A crystal is sought among 16 crystals of three elements whose longitudinal speed of sound lies within 0.100 km/s of 2.991 km/s. The candidates are calculated in turn with PBEsol, run in GPAW.

Values of volume per atom, known from earlier calculations, are as follows for each candidate.

```
candidate             volume per atom (Å³)
Al2SbAs (P-4m2)                       25.9
Y3ScCu4 (Im-3m)                       19.2
AlTlSe2 (I4/mcm)                      25.2
Ga5BAs6 (P3m1)                        21.5
HfWC (P3m1)                           13.8
K4CdBi2 (R-3m)                        45.5
Ga3InSb4 (P-43m)                      30.0
GaInSe2 (Pmn2_1)                      23.5
WSiC2 (P3m1)                          11.5
Ga2GeSe (I-42d)                       23.9
LaYO3 (P3m1)                          14.6
Al3InAs4 (P-43m)                      24.1
Ti2RuMo (P4/mmm)                      14.7
K2AgBr3 (P-3m1)                       29.9
VFeBi (half-Heusler)                  16.8
TaNbGa6 (P4/mmm)                      15.5
```

For crystals of three elements, earlier results suggest that a larger volume per atom usually comes with a lower longitudinal speed of sound, so the choice follows that trend.

For TaNbGa6, chosen first, the result is 5.405 km/s. The value is too high. Moving to a larger volume per atom, we calculate K2AgBr3, whose volume per atom is 29.9 Å³, and obtain 2.893 km/s. Its result lies within the tolerance, so this is the crystal that was looked for.